**Films that contain iron: locating a target net spin moment per atom**

We seek, among 9 films that contain iron, a crystal whose net spin moment per atom is 1.93 μB to within 0.05 μB. Each candidate is calculated in turn using revPBE in GPAW 26.7.0. All structures had been relaxed with PBEsol before these calculations were made.

From earlier calculations, the candidates have the following density of states near the Fermi level:

```json
[
  {"candidate": "FeO(101)", "crystal structure": "P4_2/mmc", "film": "9.7 Å", "DOS within 0.2 eV of the Fermi level (states/eV per atom)": 0.72},
  {"candidate": "FeRh(110)", "crystal structure": "–", "film": "10 Å, Fe at the surface", "DOS within 0.2 eV of the Fermi level (states/eV per atom)": 0.85},
  {"candidate": "Fe2B(101)", "crystal structure": "I4/mcm", "film": "8.0 Å", "DOS within 0.2 eV of the Fermi level (states/eV per atom)": 0.76},
  {"candidate": "Mn2Fe3Rh5(110)", "crystal structure": "–", "film": "10 Å, Mn at the surface", "DOS within 0.2 eV of the Fermi level (states/eV per atom)": 0.94},
  {"candidate": "Fe3NiB4(001)", "crystal structure": "–", "film": "8 Å, Ni at the surface", "DOS within 0.2 eV of the Fermi level (states/eV per atom)": 0.65},
  {"candidate": "Cd3Fe2O5(001)", "crystal structure": "–", "film": "12 Å, Fe at the surface", "DOS within 0.2 eV of the Fermi level (states/eV per atom)": 0.84},
  {"candidate": "FeB(001)", "crystal structure": "–", "film": "8 Å, Fe at the surface", "DOS within 0.2 eV of the Fermi level (states/eV per atom)": 0.63},
  {"candidate": "Fe2Co5(100)", "crystal structure": "C2/m", "film": "4.1 Å", "DOS within 0.2 eV of the Fermi level (states/eV per atom)": 0.94},
  {"candidate": "MnFeRh2(110)", "crystal structure": "–", "film": "8 Å, Fe at the surface", "DOS within 0.2 eV of the Fermi level (states/eV per atom)": 1.03}
]
```

In earlier results for films that contain iron, crystals with a higher density of states near the Fermi level mostly have a larger net spin moment per atom. This rule, which applies to films that contain iron, directs the search.

The first candidate is Cd3Fe2O5(001). Its net spin moment per atom comes out as 0.83 μB. This is too low, so a crystal with a higher density of states near the Fermi level is tried next: MnFeRh2(110), whose density of states near the Fermi level is 1.03 states/eV per atom. It gives 1.96 μB. This crystal is the one sought, and the search ends.